Among 11 crystals of two elements, a crystal with a volume per atom of 27.248 Å³ within 0.700 Å³ is sought. The candidates are calculated one after another with PBEsol in VASP. For all candidates the mean atomic mass is available beforehand, as given below.

| candidate | structure | mean atomic mass (u) |
|---|---|---|
| Co3Ni | Cu3Au type | 59 |
| EuB6 | Pm-3m | 31 |
| MoSb | WC type | 109 |
| Sn3Pb | Cu3Au type | 141 |
| TmP | rock salt | 100 |
| NaTl3 | Cu3Au type | 159 |
| MnZn4 | Im-3m | 63 |
| SiC3 | P-4m2 | 16 |
| NiPt3 | Cu3Au type | 161 |
| In2O3 | C2/c | 56 |
| HfTe2 | CdI2 type | 145 |

In earlier results for crystals of two elements, crystals with a higher mean atomic mass were mostly found to have a larger volume per atom, and this was taken into account in choosing the next candidate.

The search is begun with MnZn4, giving 17.996 Å³. The value is too low, and Sn3Pb, having a higher mean atomic mass of 141 u, is therefore examined. It gives 27.375 Å³. The target of 27.248 Å³ is reached within the tolerance, and the search was completed after two runs with this crystal.